Here the question is at which share of O replaced by Br the lattice parameter a of BaO (NiAs type) comes to 3.767 Å (within 0.002 Å). Calculations with PBEsol in the unnamed plane-wave code provide the answer. Runs are available at 0, 2.78, 4.17 and 6.25 % and at no other settings.

A first run at 6.25 % returns 3.792 Å. Because the first run was already at a limit of the range and came out too high, the remaining choices all fall on one side. 4.17 % was next in line and produced 3.777 Å. The linear estimate based on the last two runs is about 2.8 %. Running at 2.78 %, the nearest setting on offer, gives 3.767 Å. That result lies within the tolerance, and no further runs were needed. The search took three runs in total.